Among 12 crystals of space group Amm2 that contain tin, which reaches a Young's modulus of 87.00 GPa to within 5.00 GPa? Calculations with SevenNet at the SevenNet-l3i5 level, one crystal at a time, decide it.

Below are the volumes per atom of the candidates, as found in earlier calculations.

| candidate | volume per atom (Å³) |
|---|---|
| KSn2BiO6 | 14.1 |
| Ba2Ti4SnPbO12 | 14.8 |
| Si3SnC4 | 11.8 |
| Cu5AgSn2 | 15.3 |
| Cu4Au3PdSn4 | 18.4 |
| NiCu4Au3Sn4 | 18.0 |
| V3Mn3Sn2 | 14.6 |
| Co3Cu3Sn2 | 13.6 |
| Ni4CuAuSn2 | 14.2 |
| BaSn2PbO6 | 14.5 |
| KScSn2O6 | 13.7 |
| Cu4AgAu3Sn4 | 18.8 |

Following earlier results for crystals of space group Amm2 that contain tin, in which a larger volume per atom mostly came with a lower Young's modulus, the choice is made accordingly. The search begins with Cu5AgSn2, at 54.70 GPa. Since the value is too low, we pick Ni4CuAuSn2 with its smaller volume per atom (14.2 Å³) and obtain 84.02 GPa. That matches 87.00 GPa within tolerance, and this crystal is the one looked for, found after two runs.